Which of 9 point defects in crystals that contain zirconium has a change in volume per atom of -0.366 %, within 0.050 %? The change in volume per atom is calculated for one candidate at a time with SevenNet-0+D3(BJ) in SevenNet. From earlier calculations, the candidates have the following distances to the site's neighbours.

| candidate | crystal structure | defect | mean distance to neighbours (Å) |
|---|---|---|---|
| ZrSiTe | P4/nmm | P-doped, cell of 48 atoms | 2.607 |
| ZrHf2Se3S3 | P3m1 | Cl-doped, cell of 36 atoms | 2.629 |
| ZrSe2 | CdI2 type | Cl-doped, +0.75% biaxial strain in the (0001) plane, cell of 27 atoms | 2.690 |
| ZrSnSe4 | P-3m1 | Ga-doped, cell of 24 atoms | 2.615 |
| Zr3HfO8 | Pmm2 | Nb-doped, cell of 48 atoms | 1.930 |
| ZrS3 | P2_1/m | 25% V, +2% biaxial strain in the (001) plane | 2.549 |
| ZrHfS4 | P-3m1 | Cl-doped, cell of 36 atoms | 2.642 |
| ZrSnSe2S2 | P3m1 | 12.5% As | 2.641 |
| ZrHf2Se4S2 | Cm | N-doped, cell of 27 atoms | 2.057 |

For point defects in crystals that contain zirconium, earlier results indicate that the change in volume per atom mostly rises with the distance to the site's neighbours: a larger distance to the site's neighbours usually means a larger change in volume per atom. This informs the selection.

The first calculation, of Ga-doped ZrSnSe4, yields -0.811 %.

To raise the result, Cl-doped ZrSe2, with a larger distance to the site's neighbours of 2.690 Å, is calculated next: 0.041 %.

From the last two results, a linear estimate gives a distance to the site's neighbours of about 2.654 Å. The closest candidate left is Cl-doped ZrHfS4 (2.642 Å), which gives -0.336 %.

This crystal meets the criterion, and the search concludes after three runs.